The task is to pick, from 11 crystals of space group Pm, one with a maximum zone-centre phonon frequency without LO shift of 504.0 cm⁻¹, allowing 30.0 cm⁻¹ either way. The maximum zone-centre phonon frequency without LO shift of each candidate is calculated with PET-MAD-S 1.6 in UPET, one at a time. The following table gives, for each candidate, the volume per atom found in earlier calculations.

| candidate | volume per atom (Å³) |
|---|---|
| MgHg3SeS3 | 26.1 |
| Si2PbN4 | 12.3 |
| Ta3VS10 | 23.4 |
| Ge5SnTe6 | 28.9 |
| Ta3VO10 | 13.3 |
| Ga2In2Sb3As | 30.3 |
| Ta3VSe10 | 27.2 |
| Si3GeSn2Sb8 | 31.7 |
| Zn4TeSe2S | 23.3 |
| Hf2Ti2Si3Ge | 16.2 |
| ZrTi3Si4 | 15.6 |

Among crystals of space group Pm, earlier results show that the maximum zone-centre phonon frequency without LO shift is mostly lower when the volume per atom is larger. This guided which candidate we tried. Our first choice is Hf2Ti2Si3Ge, with a calculated maximum zone-centre phonon frequency without LO shift of 428.0 cm⁻¹. We need to bring the value up, so the next crystal should have a smaller volume per atom. We pick Ta3VO10 (13.3 Å³) and get 982.2 cm⁻¹. Drawing a straight line through the last two results, we expect the target near a volume per atom of 15.8 Å³. The closest remaining candidate is ZrTi3Si4 (15.6 Å³), which yields 437.2 cm⁻¹. At this point the search comes to an end. The rule and the results so far call for a volume per atom between 13.3 Å³ and 15.6 Å³, but every candidate still untried lies outside that range. The closest value obtained was 437.2 cm⁻¹, for ZrTi3Si4.